The aim was to find the thickness of a film with (11-20) faces at which the work function of TaNb2P3 (P-6m2) reached 4.541 eV within 0.020 eV. This was determined from PBE calculations in CP2K. The grid of settings comprised 5, 6.7, 8.3 and 10 Å only.

The search began at 8.3 Å, where the value was 4.183 eV. A second run was needed to determine the direction, because the value was too low. At 5 Å it gave 4.545 eV. This agreed with the target of 4.541 eV within the tolerance, and no more runs were needed after two runs.